Which of 9 single layers has an ionisation energy of 4.36 eV, within 0.08 eV? To find out, the ionisation energy was calculated for one candidate after another with HSE03 in VASP. Prior to the calculations reported here, each structure was relaxed with rev-vdW-DF2. For each of the candidates, the band gap is known from previous calculations. These values are given below.

```
candidate  band gap (eV)
Sn2TeSe            0.578
Sc2Ge2S5           1.355
BN                 5.422
BAs                1.072
GeBi2Te4           1.267
GeSe               1.442
CrCl3              3.736
Pb2TeSe            1.199
Ge2TeSe            0.798
```

For single layers, earlier results suggest that a larger band gap usually goes with a higher ionisation energy. This trend helped to decide which candidate to try next.

First, Sc2Ge2S5 was calculated, and the result is 6.22 eV.

Since the result is too high, I moved to Ge2TeSe, whose band gap is smaller at 0.798 eV, and this gives 4.39 eV.

This is close enough to 4.36 eV to meet the tolerance, so this crystal is the one that was wanted.